Among 8 crystals of space group P1, the workflow searches for one with a volume per atom of 20.3 Å³ within 0.6 Å³. The volume per atom is obtained from PBEsol calculations in VASP, one candidate at a time. The search is guided by the mean atomic mass, which is known for each candidate and listed here.

| candidate | mean atomic mass (u) |
|---|---|
| Si8GeSn | 41.60 |
| AlGa4InAs3P3 | 61.53 |
| Sc2GeTe2Se2 | 82.24 |
| Al4B4Sb2AsP5 | 39.03 |
| Cd2GeSnAs4 | 89.48 |
| Na2Ga2Si3GeO12 | 26.71 |
| LiMg2Ag3C4O12 | 28.15 |
| Mg4SiGe2SnO12 | 29.06 |

Previous results for crystals of space group P1 point to a common trend, in which candidates with a higher mean atomic mass mostly have a larger volume per atom. This trend is used to pick the next candidate.

Starting with Cd2GeSnAs4, the calculated volume per atom is 26.8 Å³.

To bring the value down, the next candidate should have a lower mean atomic mass. The choice is Si8GeSn, at 41.60 u, which gives 21.5 Å³.

The last two results, joined by a straight line, meet the target at a mean atomic mass of about 30.76 u. Of the remaining crystals, Mg4SiGe2SnO12 (29.06 u) is closest. It gives 11.0 Å³.

From the last two points, a straight line predicts a mean atomic mass of roughly 40.17 u. The nearest remaining crystal is Al4B4Sb2AsP5, with 39.03 u. It yields 17.4 Å³.

The search ends here without a match. Judging by the results so far and the rule that guided the search, the wanted crystal should have a mean atomic mass between 39.03 u and 41.60 u, yet none of the untried candidates falls in that range. The closest result came from Si8GeSn, at 21.5 Å³.